To find the pressure that brings the lattice parameter b of NbCoCu (Imma) to 4.8562 Å (within 0.0040 Å), a series of MACE-MPA-0 calculations was run in MACE. Only the following settings can be checked: 0, 3, 6 and 12 GPa.

The first run, at 0 GPa, gives 4.8810 Å.

So far the value is too high, and pressure usually shortens the lattice parameters. On that basis 6 GPa is next. Outcome: 4.8369 Å.

A straight line through the last two runs reaches the target at about 3.4 GPa. The nearest available setting is 3 GPa, which gives 4.8580 Å.

Since this is within tolerance, the search ends after three runs.

For reference, the runs are tabulated here in the sequence in which they were carried out.

| pressure (GPa) | b (Å) |
|---|---|
| 0 | 4.8810 |
| 6 | 4.8369 |
| 3 | 4.8580 |